Question: which of 15 crystals that contain gallium has a band gap of 4.67 eV, within 0.10 eV? The band gap is calculated with r2SCAN in the unnamed code, one candidate at a time. Before these calculations, all structures had been relaxed with PBEsol.

The table lists the mean atomic mass of all candidates, known beforehand.

| candidate | structure | mean atomic mass (u) |
|---|---|---|
| Al3Ga2InAs5P | Cm | 61.7 |
| Al2GaInN4 | I-4 | 36.8 |
| ScGaO3 | R3c | 32.5 |
| YGaO3 | C2/m | 41.3 |
| Hf3Ti2Ga3 | P6_3/mcm | 105.0 |
| GaInCdO4 | R3m | 51.6 |
| Al2Ga4AsP5 | Pmm2 | 46.9 |
| AlGa2In3Sb6 | P3m1 | 103.5 |
| Ga2In2AsN3 | Pm | 60.8 |
| GaCu2BiSe4 | I-4 | 90.2 |
| Al2GaIn2P5 | R3m | 50.8 |
| GaInCu2Se4 | I-4 | 78.4 |
| Mn2GaCo4Ge | R-3m | 61.0 |
| Ga4Te3Se3 | Pm | 89.9 |
| Ga2In2BiP3 | Cm | 83.9 |

For crystals that contain gallium, earlier results indicate that the band gap is mostly smaller where the mean atomic mass is higher. The search uses this to decide which candidate to try.

The first candidate is Mn2GaCo4Ge. Its band gap is 0.00 eV. Below the target. A lower mean atomic mass is needed, so ScGaO3 comes next, with 32.5 u. Its result is 4.66 eV. This crystal meets the target. Done.